Searching crystals that contain tantalum for a crystal with the formation energy I need

The question is which of 12 crystals that contain tantalum has a formation energy of -3.128 eV/atom, within 0.100 eV/atom. The formation energy is calculated for one candidate at a time with PBEsol in GPAW. The mean atomic mass, known beforehand for all candidates, is given in the table below.

| candidate | structure | mean atomic mass (u) |
|---|---|---|
| Li4Hf2TaV | Pmm2 | 77.08 |
| TaPb2BiO6 | Pmna | 90.03 |
| TaNbMo6 | P4/mmm | 106.19 |
| TaNbSi | P3m1 | 100.65 |
| Ti4Ta2WMoSi8 | Amm2 | 66.11 |
| TaWO4 | Cmmm | 71.46 |
| Ta2GaC | R3m | 110.91 |
| TaVSi2 | Pmmm | 72.02 |
| Sr4Ti2TaNbO12 | I4/mmm | 45.60 |
| Ta2O5 | Pmmn | 63.13 |
| TaNbMoSi6 | P222_1 | 59.81 |
| TaNbO5 | I4mm | 50.55 |

Among crystals that contain tantalum, earlier results indicate that a higher mean atomic mass usually goes with a higher formation energy. That trend is used to guide the search. The search begins with TaNbMo6, for which the formation energy is -0.103 eV/atom. The result is too high, so a crystal whose mean atomic mass is lower comes next. That is TaNbMoSi6 (59.81 u), which gives -0.590 eV/atom. Being too high, this calls for a candidate with a mean atomic mass that is lower. Sr4Ti2TaNbO12, at 45.60 u, gives -3.120 eV/atom. That matches the target of -3.128 eV/atom, and the search ends after three runs.